This exercise finds the biaxial strain in the (010) plane giving ZnCdW2O8 (P2) an in-plane stress of −3.50 GPa, within 0.60 GPa. All runs are PET-OMat-S calculations in UPET. The choice of settings is limited to -3, -1.5, +1.5 and +3 %.

A first run at +3 % returns 5.67 GPa. So far the result is too high. We know that more stretching needs more tensile stress. This points to +1.5 % as the next setting, which gives 2.95 GPa.

The linear estimate from the last two runs is about −2.1 %. We use the closest setting, −1.5 %, and get −3.18 GPa. The result lies within the tolerance, and the target of −3.50 GPa is met after three runs.